Out of 11 crystals of three elements, one is sought whose minimum direct gap equals 1.603 eV within 0.300 eV. The minimum direct gap is computed candidate by candidate with r2SCAN+D4 in the unnamed plane-wave code. The crystal structures were relaxed beforehand with PBE.

For each candidate the mean atomic mass is known in advance, as listed below.

```
candidate         mean atomic mass (u)
Ga4As3P (R3m)                    66.83
SrMgH4 (Cmc2_1)                  19.33
SrMgCl4 (Cmc2_1)                 42.29
Ag3AsSe3 (R3c)                   90.78
Mg3ZnO4 (R-3m)                   25.29
CdSO4 (Pmn2_1)                   34.74
KAlF4 (I-4m2)                    23.68
SrMgF4 (Cmc2_1)                  31.32
GaIn2N3 (Cm)                     56.90
Zn2CdO3 (Cmc2_1)                 48.53
Ga5As2P3 (R3m)                   59.14
```

Earlier results for crystals of three elements show that the mean atomic mass and the minimum direct gap mostly move in opposite directions. This trend guides the choice of candidates.

SrMgF4 is calculated first. The result is 7.530 eV.

The value exceeds the target, so the search moves to a higher mean atomic mass. The next candidate, Ag3AsSe3, has 90.78 u. It yields 1.479 eV.

This crystal meets the target of 1.603 eV within the tolerance. Two runs were needed in total.